Goal: find the share of Si replaced by Ge at which the longitudinal speed of sound of Si (diamond) reaches 5.39 km/s, within 0.08 km/s. Calculations with Tersoff in LAMMPS are used to answer this. Runs can be done at 0, 12.5, 50, 87.5 and 100 % only.

The search starts at 50 %, which gives 6.42 km/s. Above target so far. To find out which way to go, the next run is at 0 % and gives 8.46 km/s. A straight line through the last two runs reaches the target near 75 %. The nearest available setting is 87.5 %, which gives 5.57 km/s. Right direction, too short a step. Moving on to 100 % gives 5.36 km/s. That is within tolerance, so the search stops here.